Target: a volume per atom of 12.946 Å³ for WMo3O12 (Pm), within 0.007 Å³, reached by adjusting the strain along [100] under uniaxial stress. Each run is an rVV10 calculation in the unnamed code. The available settings are limited to -1, 0, +1 and +2 %.

The search begins at 0 %, which gives 12.892 Å³.

So far the result is too low. It is known that stretching a crystal usually gives it more volume. The next setting was therefore +1 %, which gave 12.942 Å³. The target of 12.946 Å³ is met within the tolerance. The search is complete after two runs.